Finding a wanted volume per atom among crystals that contain oxygen

The task is to find, among 16 crystals that contain oxygen, a crystal whose volume per atom is 16.634 Å³ to within 0.300 Å³. I run SevenNet-0+D3(BJ) calculations in SevenNet for one candidate after another.

As a guide, here is the known mean atomic mass of each candidate.

| candidate | structure | mean atomic mass (u) |
|---|---|---|
| MgZnCd4O6 | C2 | 52.94 |
| LaSc3O6 | Imm2 | 36.98 |
| Ba2Hf2S3O3 | Fmmm | 77.58 |
| Zr3TiO8 | P-4m2 | 37.46 |
| LiSbO2 | P3m1 | 40.17 |
| LaInO3 | Pnma | 60.35 |
| Au2SO4 | Fddd | 70.00 |
| NbPb2BiO6 | Amm2 | 81.23 |
| Y2Zr2O7 | Fd-3m | 42.93 |
| La3YO6 | P3m1 | 60.16 |
| Ba2LaNbO6 | Amm2 | 60.25 |
| ZnSnO3 | R3m | 46.42 |
| Mg2ZrSiO6 | R3 | 26.39 |
| ZrCuTeO6 | P4_2nm | 42.04 |
| Zr3SiO8 | P-4m2 | 35.81 |
| YSc3O6 | R3 | 31.98 |

I choose the next candidate using a trend from earlier results: in crystals that contain oxygen, a higher mean atomic mass mostly comes with a larger volume per atom.

First I calculate Mg2ZrSiO6, which gives 10.062 Å³.

That is too low, so I turn to a crystal with a higher mean atomic mass: Au2SO4, whose mean atomic mass is 70.00 u. It gives 16.621 Å³.

That matches the target of 16.634 Å³, and I stop after two runs.